Find, with PBE in GPAW, the share of Si replaced by Sn that gives SiC (zinc blende) a density of 5.76 g/cm³ within 0.10 g/cm³. Only the settings 0, 25, 50, 75 and 100 % are available for runs.

At 75 %: 6.11 g/cm³. Too high, and one run shows no direction, so a second run follows at 25 %: 4.41 g/cm³. The results at 25 % and 75 % bracket the target, so 50 % is tried next: 5.38 g/cm³. Between neighbouring settings 50 % and 75 % the result passes 5.76 g/cm³ without coming within the tolerance. Best: 75 %, 6.11 g/cm³. Interpolated estimate: about 63 %.